### Exercise: searching crystals that contain scandium for a wanted effective hole mass

Exercise: which of 8 crystals that contain scandium has an effective hole mass of 0.827 mₑ, within 0.070 mₑ? The effective hole mass is calculated with mBJ in VASP, one candidate at a time. All structures were first relaxed. This was done with PBEsol. The table lists the band gap for each candidate. These values come from earlier calculations.

```
candidate         band gap (eV)
ScAgS2 (R3m)               1.93
ScIn2N3 (P-3m1)            2.27
ScAl2GaN4 (P2/m)           2.83
Li2ScBiS4 (C2/m)           2.01
ScGaO3 (R3c)               5.95
YSc5N6 (P2/m)              0.91
MgScGaO4 (R3m)             5.34
ScBN2 (R3m)                3.56
```

For crystals that contain scandium, earlier results link the two properties: a larger band gap mostly comes with a larger effective hole mass. This tells us which candidate to try.

1. The first candidate is ScIn2N3. Its effective hole mass comes out as 0.497 mₑ.
2. We are too low. A crystal with a larger band gap should help. ScBN2 has 3.56 eV and gives 3.158 mₑ.
3. A linear estimate from the last two results gives a band gap of about 2.43 eV. Among the crystals left, ScAl2GaN4 is nearest, at 2.83 eV. There we get 0.681 mₑ.

The results so far and the search rule place the wanted band gap between 2.83 eV and 3.56 eV. None of the untried candidates has a band gap in that range. The closest result was that of ScAl2GaN4, at 0.681 mₑ. The search ends here after three runs.